Let's find which biaxial strain in the (001) plane brings the volume per atom of Al3Ni (Pmmm) to 13.716 Å³, within 0.020 Å³. The calculations use PET-OMAD-S in UPET 0.3.1. Runs exist for -1.6, -0.8, 0, +0.8 and +1.6 %. Those are the only settings we can pick from.

So first we try 0 %. That gives 13.760 Å³. The value so far is too high. We know that stretching a crystal usually gives it more volume, so the next setting should lie on the side that corrects this. That points to -1.6 %, which gives 13.594 Å³. A linear estimate from the last two points puts the target near -0.42 %. So we go to -0.8 %, the closest available setting, and get 13.652 Å³. Between -0.8 % and 0 % there is no other setting to try, and the target of 13.716 Å³ lies between their results. Neither is within the tolerance. The best we have is 0 %, with 13.760 Å³. A straight-line interpolation suggests the target would sit near -0.33 %.

Putting it all together, this table shows each run in the sequence we did them.

\begin{tabular}{lr}
\hline
strain (\%) & volume per atom (Å³) \\
\hline
0 & 13.760 \\
-1.6 & 13.594 \\
-0.8 & 13.652 \\
\hline
\end{tabular}